A target bulk modulus among crystals that contain titanium

The question was which of 11 crystals that contain titanium reaches a bulk modulus of 215.4 GPa within 3.0 GPa, and we answered it by calculating one candidate at a time with PET-MAD-S 1.6 in UPET 0.3.1.

From earlier calculations, the candidates have the following values of mean nearest-neighbour distance.

```
candidate,mean nearest-neighbour distance (Å)
TiPtSi (Pnma),2.47
Ti3TaZn2Si2 (Cmcm),2.65
TiO2 (rutile),1.95
Ti3Cu2W (P4/mmm),2.67
TiTaSi2Ge2 (C2),2.57
ZrTiV2Si4 (Pmmm),2.56
TiMoC (P31m),2.11
Ti2Pt2SiGe (R3m),2.54
HfTi5N6 (P-6m2),2.14
TiTlCuN2 (P-4m2),2.18
Ti3Al2Mo3C4 (P-3m1),2.22
```

The choice is guided by earlier results for crystals that contain titanium, in which a larger mean nearest-neighbour distance mostly came with a lower bulk modulus.

Starting with TiPtSi, we obtain 182.2 GPa. As this falls short of the target, we moved to TiTlCuN2, a crystal with a smaller mean nearest-neighbour distance (2.18 Å), which gives 75.8 GPa. The result for TiTlCuN2 moved away from the target, against the rule of thumb, so the mean nearest-neighbour distance is clearly not all that counts. We continued the search nonetheless. Since the result is too low, we chose TiO2, whose mean nearest-neighbour distance is smaller at 1.95 Å, and obtained 216.5 GPa. This is within the tolerance, so the crystal sought has been found after three runs.